## Selection from crystals of space group P3m1 by band gap

To find which of 9 crystals of space group P3m1 reaches a band gap of 3.08 eV within 0.10 eV, the band gap is calculated for one candidate after another with PBE0@PBE in GPAW. Before these calculations, all structures were relaxed with PBE.

The table below lists the mean atomic mass already known for each candidate.

<table>
<tr><th>candidate</th><th>mean atomic mass (u)</th></tr>
<tr><td>ZrCdSeC</td><td>74</td></tr>
<tr><td>AlGaInN3</td><td>42</td></tr>
<tr><td>Mg2BeSeS2</td><td>33</td></tr>
<tr><td>Ba2SrZrSn2O9</td><td>56</td></tr>
<tr><td>Ba2SrZr2SnO9</td><td>54</td></tr>
<tr><td>MgCd3Te4</td><td>109</td></tr>
<tr><td>MgHgS2</td><td>72</td></tr>
<tr><td>Zn4SeS3</td><td>55</td></tr>
<tr><td>Mg2CdO3</td><td>35</td></tr>
</table>

In earlier results for crystals of space group P3m1, the band gap is mostly smaller when the mean atomic mass is higher. This is used to choose the next candidate.

Starting with AlGaInN3 gives a band gap of 2.46 eV.

This is too low, so the next candidate has a lower mean atomic mass: Mg2BeSeS2, with 33 u. It gives 4.17 eV.

Linear estimate: mean atomic mass about 39 u. Nearest remaining candidate: Mg2CdO3, at 35 u. Result: 3.11 eV.

The target value 3.08 eV is met by this crystal, and the search stops.